For HfC (rock salt), the strain along [001] under uniaxial stress that brings the density to 12.35 g/cm³ within 0.02 g/cm³ was sought through calculations with PBE in GPAW. Runs are restricted to the settings -2, -1, 0, +1 and +2 %.

At 0 %, the first calculation yielded 12.53 g/cm³. The result up to this point was too high. This, together with the fact that stretching a crystal usually lowers its density, led to +2 % being calculated next, and 12.36 g/cm³ was obtained. This result is within the tolerance, so the search was concluded.